Question: at what biaxial strain in the (001) plane is the birefringence of Si3N4 (I-43d) equal to -0.0030, within 0.0020? Method: PBEsol calculations with VASP 6.6.1. The choice is limited to -2, -1, 0, +1 and +2 %, the only settings at which runs can be made.

A first run at 0 % gives 0.0000. We are too high, and a single run says nothing about the direction. So we also run at +1 %, which gives -0.0080. The target of -0.0030 lies between the results for 0 % and +1 %, yet both miss the tolerance. We therefore report 0 %, the closer one, with 0.0000. Drawing a line between the two results, we would reach the target near +0.4 %.